Adjusting the density of HfSn3O8 (Pmmm) by pressure

We want to find the pressure at which the density of HfSn3O8 (Pmmm) comes to 8.749 g/cm³, to within 0.010 g/cm³, and use PET-OMAD-S+D3(BJ) calculations in UPET 0.3.1 for this purpose. Runs exist for 0, 1.5, 3, 4.5 and 6 GPa and for no other settings, so the question has to be answered on this grid.

We start at 0 GPa and obtain 8.559 g/cm³. As pressure raises the density, and the present value is too low, the search moves towards 3 GPa. With this setting we obtain 8.668 g/cm³.

The change was in the right direction, yet too small. Going further, to 4.5 GPa, gives 8.721 g/cm³. The last step went the right way but not far enough, so the next run is at 6 GPa, further on. It gives 8.772 g/cm³. At this point the target of 8.749 g/cm³ is bracketed by the neighbouring settings 4.5 GPa and 6 GPa, yet both results still miss the tolerance. The closest result belongs to 6 GPa, namely 8.772 g/cm³. If we join the two results by a straight line, it crosses the target at about 5.3 GPa.

The following table summarises the runs made, keeping the order in which they were done.

| pressure (GPa) | density (g/cm³) |
|---|---|
| 0 | 8.559 |
| 3 | 8.668 |
| 4.5 | 8.721 |
| 6 | 8.772 |